The question addressed here is at which biaxial strain in the (001) plane the minimum optical phonon frequency of ZnO2 (Pa-3) comes to 111 cm⁻¹, allowing a deviation of 1 cm⁻¹. Calculations with PET-OMat-S, run in UPET 0.3.1, are used to answer it. The settings available for runs are 0, +1, +2 and +3 %, and each run uses exactly one of them.

The first run, at 0 %, gives 119 cm⁻¹. The search began at one end of the settings, where the result turned out too high. Only one direction was left open after that, and the following run, at +2 %, gave 114 cm⁻¹.

A straight line through the last two runs reaches the target at about +3.2 %. The nearest available setting is +3 %, and the run there gives 109 cm⁻¹. Although the target of 111 cm⁻¹ lies between the results of +2 % and +3 %, which are neighbours among the available settings, neither result is within the tolerance, so no setting was found. Of the two, +3 % is closer, at 109 cm⁻¹, and a straight line through both results reaches the target near +2.6 %.